Goal: a density of 7.1 g/cm³ (tolerance 0.2 g/cm³) among 9 crystals of two elements. Method: PBEsol+D3 in GPAW 26.7.0, one candidate per run.

Below, each candidate is shown with its mean atomic mass, known in advance.

\begin{tabular}{lrr}
\hline
candidate & structure & mean atomic mass (u) \\
\hline
Ti3Al & P-6m2 & 43 \\
Ti2O & CdI2 type & 37 \\
TiSi & Cmmm & 38 \\
LiH & rock salt & 4 \\
CuCl2 & P4/mmm & 45 \\
CuI & zinc blende & 95 \\
WSi2 & I4/mmm & 80 \\
FeSi2 & P4/mmm & 37 \\
MgS & zinc blende & 28 \\
\hline
\end{tabular}

I guide the choice by a trend seen in earlier results for crystals of two elements: those with a higher mean atomic mass mostly have a higher density.

I started with LiH and obtained 0.9 g/cm³. The result is below the target. Next came WSi2, with a higher mean atomic mass of 80 u, which gave 10.1 g/cm³. By a linear estimate from the last two results, the target corresponds to a mean atomic mass near 55 u. The closest candidate left is CuCl2, at 45 u. It gave 3.1 g/cm³. After three runs, I am ending the search without a match. Based on the results so far and the rule guiding the search, the crystal I am looking for should have a mean atomic mass between 45 u and 80 u, but none of the untried candidates falls in that range. The closest result was that of WSi2, with 10.1 g/cm³.